We look for the strain along [010] under uniaxial stress that brings the volume per atom of SiGe7 (Amm2) to 22.39 Å³, within 0.02 Å³, calculating each setting with r2SCAN in GPAW. The settings available for the runs are -1, 0, +1 and +2 %, and no others.

First setting: +1 %. Result: 22.66 Å³. Because stretching a crystal usually gives it more volume and the current value is too high, the next setting to try is 0 %. This yields 22.52 Å³.

A straight line through the last two runs reaches the target at about -0.9 %. The nearest available setting is -1 %, which gives 22.38 Å³. That is within the tolerance, and the search ends after three runs.